At which strain along [1-100] under uniaxial stress does the minimum direct gap of Mo2SeS3 (P3m1) reach 1.31 eV, within 0.01 eV? I answer this with rev-vdW-DF2 calculations in Quantum ESPRESSO. The geometries come from a prior relaxation carried out with PBE+D3(BJ). Only the following settings can be used for a run: -1, -0.5, 0, +0.5 and +1 %.

The first run, at −0.5 %, gives 1.35 eV. Too high so far. I need a second point to see the direction, and the run at +0.5 % gives 1.31 eV. The value is within the tolerance, which completes the search in two runs.